# TiTaW2 (P-3m1): the strain along [11-20] under uniaxial stress needed for a wanted density

At which strain along [11-20] under uniaxial stress does the density of TiTaW2 (P-3m1) reach 14.557 g/cm³, within 0.006 g/cm³? I answer this with LAK calculations in VASP. I can run calculations only at the following settings: -1, 0, +1 and +2 %.

The first run, at +2 %, gives 14.465 g/cm³. So far the result is too low. Because stretching a crystal usually lowers its density, the next run used +1 %. It gives 14.513 g/cm³. Drawing a straight line through the last two results puts the target near +0.1 %. At 0 %, the nearest setting, I obtain 14.553 g/cm³. The value is close enough to 14.557 g/cm³, so I end the search after three runs.

Table of runs, in order of execution:

| strain (%) | density (g/cm³) |
|---|---|
| 2 | 14.465 |
| 1 | 14.513 |
| 0 | 14.553 |